Which of 10 crystals that contain hafnium has an effective electron mass of 0.248 mₑ, within 0.050 mₑ? The effective electron mass is determined for one candidate at a time with SIESTA 5.4.2 using PBE. Before these calculations, all structures were relaxed using r2SCAN. Earlier calculations provide the band gap for every candidate, as summarised below.

| candidate | band gap (eV) |
|---|---|
| HfPbSO2 (P4/mmm) | 1.4 |
| Hf3SnPb2O9 (P-3m1) | 2.2 |
| ZrHfO4 (P2_12_12) | 4.3 |
| SrCaHf2O6 (I-42m) | 4.2 |
| KYHf2O6 (P4/mmm) | 3.1 |
| ZrHfPb2O6 (Fm-3m) | 2.4 |
| Hf2Si2SO7 (Cm) | 3.4 |
| Zr3HfO8 (Amm2) | 4.1 |
| Hf2SnPbO6 (Amm2) | 2.3 |
| SrCaHf2O6 (P4/mmm) | 3.7 |

Earlier results for crystals that contain hafnium point to a common trend: where the band gap is larger, the effective electron mass is mostly larger as well. This relation guided the choice of candidates. The search starts with HfPbSO2, for which the calculation gives 0.170 mₑ. Since the target is undershot, the next candidate is Hf2SnPbO6, whose band gap is larger at 2.3 eV, and it returns 0.348 mₑ. The value lies above the target, which points to a candidate whose band gap is smaller. For Hf3SnPb2O9, with 2.2 eV, the result is 0.279 mₑ. This value matches the target of 0.248 mₑ within the tolerance, so this crystal is the one sought.